### A target Young's modulus among crystals of space group Pmma

Which of 13 crystals of space group Pmma has a Young's modulus of 195.7 GPa, within 20.0 GPa? The Young's modulus is calculated for one candidate at a time with PBEsol in the unnamed plane-wave code.

Earlier calculations give the mean nearest-neighbour distance of every candidate. These values are collected in the following table.

| candidate | mean nearest-neighbour distance (Å) |
|---|---|
| SiGe | 2.3828 |
| VCrB4 | 1.8905 |
| TaVB4 | 1.9359 |
| SrCa | 3.9746 |
| TaNbP2 | 2.5155 |
| TaNbC2 | 2.2213 |
| In3Ru2Pb | 2.7475 |
| Li2ZnAl | 2.6264 |
| ZrTaV4 | 2.6233 |
| RuW | 2.6734 |
| AlCuPd2 | 2.5634 |
| CoW | 2.5704 |
| VWB4 | 1.9265 |

Among crystals of space group Pmma, a larger mean nearest-neighbour distance has in earlier results mostly gone together with a lower Young's modulus. The search draws on this tendency.

The search starts with VCrB4. The result is 511.1 GPa. Since the value is too high, the next candidate should have a larger mean nearest-neighbour distance. For In3Ru2Pb (2.7475 Å), the result is 135.3 GPa. Through the two latest results we draw a straight line, which meets the target near a mean nearest-neighbour distance of 2.6098 Å. We take ZrTaV4, with 2.6233 Å, and obtain 65.6 GPa. For ZrTaV4, the value moved the wrong way. So the mean nearest-neighbour distance does not decide the matter alone. The search proceeds. Since the value is too low, the next candidate should have a smaller mean nearest-neighbour distance. For TaNbC2 (2.2213 Å), the result is 405.9 GPa. A linear estimate gives a mean nearest-neighbour distance of about 2.4696 Å for the target. Of the candidates left, TaNbP2 lies closest, at 2.5155 Å. It gives 182.3 GPa. This meets the target of 195.7 GPa within the tolerance. The crystal sought has been found after five runs.